Search among 12 crystals of space group R3m that contain sulfur for a density of 6.760 g/cm³, within 0.100 g/cm³. Each candidate is calculated separately with PBEsol, using VASP.

Known in advance for every candidate: the mean atomic mass.

| candidate | mean atomic mass (u) |
|---|---|
| ZnCdSeS | 72.2 |
| Zn3HgPbS5 | 76.4 |
| Cd2Hg5S7 | 103.7 |
| CrPbTeS | 104.7 |
| Hg2SnPb2S5 | 109.5 |
| Hg5TeSeS3 | 130.6 |
| InCdAsS | 83.6 |
| Cd5TeSeS3 | 86.5 |
| Zn5Hg2TeS6 | 74.9 |
| Cd2Pb3SeS4 | 105.4 |
| Zn5TeSeS3 | 63.0 |
| LiMoSO | 37.7 |

Earlier results for crystals of space group R3m that contain sulfur show that those with a higher mean atomic mass mostly have a higher density. This guides the choice of the next candidate. First candidate: Zn5Hg2TeS6, with 5.617 g/cm³. Since the value is below the target, we move to a higher mean atomic mass and take Cd2Hg5S7, whose mean atomic mass is 103.7 u. The result is 6.803 g/cm³. The result is within the tolerance, so this is the crystal that was looked for.